# Adjusting strain along [11-20] under uniaxial stress to reach a set maximum atomic spin moment for TiMnIn2O6 (P-6m2)

Objective: a maximum atomic spin moment of 3.44 μB ± 0.01 μB for TiMnIn2O6 (P-6m2), reached by adjusting the strain along [11-20] under uniaxial stress. Method: revPBE, run in SIESTA. All structures were first relaxed with LDA and then used as input. Only -3, -2, -1 and 0 % are available as settings for the runs.

Starting at 0 %, the result is 3.53 μB.

Setting -2 % was chosen next. The first run, at the end of the available range, had given a value above the target, which leaves only settings on one side. The run with -2 % gives 3.44 μB.

This agrees with the target within tolerance, which ends the search.